### Locating the biaxial strain in the (010) plane at which VCoO4 (Cmmm) reached the desired in-plane stress

The question was at which biaxial strain in the (010) plane the in-plane stress of VCoO4 (Cmmm) would reach −3.970 GPa, within 0.700 GPa. Calculations with PBEsol in VASP were used to answer it. Only the settings -1, -0.5, +0.5 and +1 % were open to calculation.

Starting at +1 %, the calculation gave 6.442 GPa.

The value obtained so far was too high. Since more stretching needs more tensile stress, the next run used −0.5 %, which gave −3.483 GPa. It fell within the tolerance, so the search stopped at this point.